Films that contain cobalt with a specified density of states near the Fermi level

Target: density of states near the Fermi level = 0.59 states/eV per atom ± 0.03 states/eV per atom. Candidates: 12 films that contain cobalt. Method: LDA in the unnamed code, one candidate per run.

Earlier calculations give the following values of mean nearest-neighbour distance for the candidates.

| candidate | crystal structure | film | mean nearest-neighbour distance (Å) |
|---|---|---|---|
| Co3Pd2PtO6(100) | – | 13 Å, O at the surface | 1.8444 |
| Al2CoNi(110) | P4/mmm | 11.9 Å | 2.3944 |
| CoGe(100) | C2/m | 11.3 Å | 2.3178 |
| CoRe3(10-10) | P6_3/mmc | 13.8 Å | 2.5901 |
| Co3Pd2PtSeO5(100) | – | 13 Å, Se at the surface | 1.9151 |
| TiCoNiSi6(100) | I4mm | 5.4 Å | 2.3059 |
| CoRe2W(10-10) | – | 9 Å, W at the surface | 2.5773 |
| CoRe2Mo(10-10) | – | 9 Å, Mo at the surface | 2.5756 |
| CoPt(11-20) | – | 8 Å, Co at the surface | 2.4790 |
| FeCo2Pt3(11-20) | – | 8 Å, Fe at the surface | 2.5105 |
| Ti2CoCu(010) | P2_1/m | 4.5 Å | 2.3462 |
| FeCo2Pt(010) | C2/m | 3.9 Å | 2.3506 |

Rule from earlier results, limited to films that contain cobalt: a larger mean nearest-neighbour distance mostly goes with a higher density of states near the Fermi level. This rule guides the choice.

Calculation begins with TiCoNiSi6(100), which gives 0.49 states/eV per atom.

Since the value lies below the target, Al2CoNi(110) is chosen for its larger mean nearest-neighbour distance of 2.3944 Å. It yields 0.57 states/eV per atom.

With this result the crystal matches the target of 0.59 states/eV per atom within the tolerance, and the search stops.